The band gap we want: a search through crystals of space group P-4m2

You want to know which of 11 crystals of space group P-4m2 comes to a band gap of 2.29 eV, give or take 0.09 eV. I work through them one at a time with LDA in FLEUR MaX-R8.1. For the structures, I rely on relaxations done with PBE+D3(BJ) before the present calculations. Here is the known mean atomic mass of every candidate.

```
candidate	mean atomic mass (u)
CdCl2	61
CuBiTe2	132
Bi2SCl2O	89
Bi2SI2O	120
LiAlS2	25
MgHgI4	122
MgHgBr4	91
MgHgCl4	61
YCuTe2	102
CdHgI2Br2	121
InCuTe2	108
```

Earlier results for crystals of space group P-4m2 show that those with a higher mean atomic mass mostly have a smaller band gap, and I use that to guide the choice.

CuBiTe2 goes first, at 0.00 eV. Since the result lies below the target, I pick MgHgCl4, whose mean atomic mass is lower at 61 u. It gives 2.12 eV. The result falls short, so a crystal with a lower mean atomic mass comes next. For LiAlS2 (25 u) I get 2.28 eV. This lies within the tolerance, so the search ends with this crystal after three runs.